We're looking through 10 films that contain nitrogen for an ionisation energy of 4.819 eV, with a tolerance of 0.100 eV. The ionisation energy of each candidate is calculated with HSE06 in VASP as we go. Just so it's clear where the structures come from, they had been relaxed with PBE beforehand, not with the method used for these values. Here is the band gap for every candidate, taken from earlier calculations:

| candidate | crystal structure | film | band gap (eV) |
|---|---|---|---|
| MgSiN2(010) | Pna2_1 | 9.7 Å | 4.136 |
| AlGa2As2N(010) | Imm2 | 7.7 Å | 0.904 |
| GaN(001) | rock salt | 8.5 Å | 1.285 |
| YScN2(110) | – | 10 Å, Y at the surface | 1.142 |
| YSc2GaN4(110) | – | 10 Å, Ga at the surface | 0.933 |
| Sc4AlInN6(010) | Cmmm | 20.2 Å | 1.507 |
| AlN(11-20) | wurtzite | 9.4 Å | 4.167 |
| LaYSc2In2N6(110) | – | 10 Å, La at the surface | 1.281 |
| Sc2AlN3(10-10) | – | 8 Å, Sc at the surface | 1.607 |
| ZnSiN2(010) | Pna2_1 | 9.5 Å | 3.787 |

Earlier results for films that contain nitrogen show that those with a larger band gap mostly have a higher ionisation energy, so we use that to choose. First up is ZnSiN2(010), at 6.939 eV. That is too high, so a crystal with a smaller band gap comes next: GaN(001), with a band gap of 1.285 eV. It gives 5.279 eV. The result exceeds the target, and the search turns to a smaller band gap. The choice is YSc2GaN4(110), at 0.933 eV, which yields 5.254 eV. The value is too high. A crystal with a smaller band gap is taken next, AlGa2As2N(010) (0.904 eV), and gives 4.877 eV. So this is the crystal we were looking for.